We want the thickness of a film with (11-20) faces at which MgZnSeS (P3m1) has a minimum direct gap of 2.59 eV, within 0.03 eV. The calculations for this are done with PBE in GPAW 26.7.0. For this question, the runs are limited to 4.1, 6.1, 8.1 and 10.1 Å. Other settings cannot be computed here.

The first run, at 10.1 Å, gives 2.45 eV. Here is what we know so far: the first run used the end of the range, and its value is too low. The remaining settings all lie on one side of it. Trying 6.1 Å next, we get 2.66 eV. Between 6.1 Å and 10.1 Å the value passes the target, so we run at 8.1 Å next and get 2.59 eV. That is close enough to the target of 2.59 eV, so the search stops here after three runs.